Here the question is which of 11 point defects in crystals that contain silicon reaches a maximum gap near the Fermi level of 3.123 eV, within 0.100 eV. We answer it by calculating one candidate after another with PBEsol in GPAW. The following table reports the distance to the site's neighbours of each candidate as known from earlier calculations.

| candidate | crystal structure | defect | mean distance to neighbours (Å) |
|---|---|---|---|
| ZnSiH2O4 | Pm | Sb-doped, cell of 32 atoms | 2.134 |
| Si5Ge | C2/m | Sb-doped, cell of 24 atoms | 2.575 |
| SiSn | zinc blende | Ga-doped, cell of 32 atoms | 2.445 |
| Si2GeN4 | Cc | 12.5% B | 1.596 |
| SiO2 | P4_32_12 | Sb-doped, cell of 24 atoms | 1.968 |
| TiSiC2 | P6_3mc | Sb-doped, cell of 32 atoms | 2.102 |
| SiGe | Cm | C-doped, cell of 32 atoms | 2.012 |
| Si3Ge2 | R-3m | P-doped, cell of 30 atoms | 2.369 |
| SiGe3 | R3m | Al-doped, cell of 28 atoms | 2.465 |
| ZnHgSiSe4 | I-4 | Al-doped, cell of 35 atoms | 2.407 |
| SiPbS3 | R3c | 12.5% Bi | 2.571 |

For point defects in crystals that contain silicon, earlier results link a larger distance to the site's neighbours to a smaller maximum gap near the Fermi level in most cases, and the search relies on this link.

We begin with SiPbS3 with 12.5% Bi and obtain 1.402 eV. The result falls short of the target. We turn to a crystal with a smaller distance to the site's neighbours, Sb-doped TiSiC2 with 2.102 Å, and obtain 1.003 eV. Against expectation, Sb-doped TiSiC2 lands further from the target. The distance to the site's neighbours alone does not govern the result, so we keep searching. Since the value is too low, the search moves to Si2GeN4 with 12.5% B, whose distance to the site's neighbours is smaller at 1.596 Å. Its result is 3.127 eV. This crystal is the one the search looks for, so the search ends.